### Searching among crystals of three elements for a prescribed band gap

Among 10 crystals of three elements, we seek one whose band gap is 1.951 eV within 0.100 eV, calculating candidates one by one with LDA in CP2K 2026.2. All structures had been relaxed beforehand at the PBE level. For each candidate, the mean atomic mass is available beforehand, as shown below.

```
candidate,structure,mean atomic mass (u)
MgTiO3,I4/mcm,24.0
Al5BN6,R32,19.1
Sc4Zr3O12,R-3,34.0
Ti3CN2,P-3m1,30.6
YInN2,P4/nmm,57.9
GaInN2,P4/mmm,53.1
ZnTlAg6,P4/mmm,114.6
CrMoC2,R-3m,43.0
Y2SeO2,P-3m1,57.8
CoNiGe2,Pmn2_1,65.7
```

Which candidate to try is decided with reference to crystals of three elements, for which earlier work shows that a higher mean atomic mass is mostly accompanied by a smaller band gap.

1. The first candidate is ZnTlAg6, whose band gap comes out at 0.000 eV.
2. The value lies below the target, and CoNiGe2, whose mean atomic mass of 65.7 u is lower, is tried next. The result is 0.000 eV.
3. This is too low, so a crystal with a lower mean atomic mass is taken next: Ti3CN2, whose mean atomic mass is 30.6 u. It gives 0.000 eV.
4. The next candidate, Al5BN6, has a lower mean atomic mass, namely 19.1 u, since the last result was too low. Its value is 3.614 eV.
5. The two most recent results, taken as lying on a straight line, indicate a mean atomic mass of approximately 24.4 u. MgTiO3, with 24.0 u, is closest to this and yields 1.990 eV.

This is the crystal that was looked for, and no further candidates need be examined.